## Progress on finding a wanted formation energy among crystals that contain copper

This report follows a search among 10 crystals that contain copper. The target is a formation energy of -0.0423 eV/atom within 0.0100 eV/atom, and we calculate each candidate with PBE in GPAW 26.7.0. Each candidate comes with a known mean atomic mass, listed below.

```
candidate    structure  mean atomic mass (u)
Cu3AuSO            R3m                  72.6
TlCu7O4           P2/m                  59.4
Al6Cu2Ru         P-3m1                  43.3
Al2CoCu           Cmme                  44.1
NiCu3Pt2         P-3m1                 106.6
AlNiCu2          F-43m                  53.2
CoCuPd            P3m1                  76.3
LiHf4CuS8        F-43m                  74.4
Al3Cu3Ru2        P-6m2                  59.2
In3CuAg2Au9       P3m1                 159.8
```

The choice follows a trend from earlier results for crystals that contain copper: where the mean atomic mass is higher, the formation energy is mostly higher.

The first candidate is Al2CoCu, and its formation energy comes out at -0.3936 eV/atom.

We are below the target and move to a higher mean atomic mass: Cu3AuSO, at 72.6 u, yields -0.1881 eV/atom.

The linear estimate through the last two points is a mean atomic mass of 92.8 u. The nearest candidate still open is NiCu3Pt2, with 106.6 u. The result is -0.0485 eV/atom.

With this result the crystal matches -0.0423 eV/atom, and the search stops after three runs.